# Selecting a crystal by formation energy among crystals of four elements

We seek, among 8 crystals of four elements, one whose formation energy is −3.384 eV/atom within 0.100 eV/atom, calculating the formation energy of one candidate at a time with MS2 in VASP. Known in advance, the mean atomic mass of every candidate:

```
candidate,mean atomic mass (u)
KLaTi2O6 (I-42m),37
HfTaWN3 (P3m1),98
GaInSbN (Pmm2),80
KLaZr2O6 (I-42m),46
K4TaNb3S12 (R3m),50
CaZr2PbO6 (I-42m),53
ZrPtRuSi2 (I-4m2),89
TiNbPb2O6 (Pmm2),65
```

Trend for crystals of four elements from earlier results: higher mean atomic mass, mostly higher formation energy. The candidates are chosen accordingly. Starting with ZrPtRuSi2, the formation energy comes out as −0.819 eV/atom. Too high, so a crystal with a lower mean atomic mass is next: KLaZr2O6, with mean atomic mass 46 u. It gives −3.378 eV/atom. The result matches the target −3.384 eV/atom, so this is the crystal looked for. The search stops after two runs.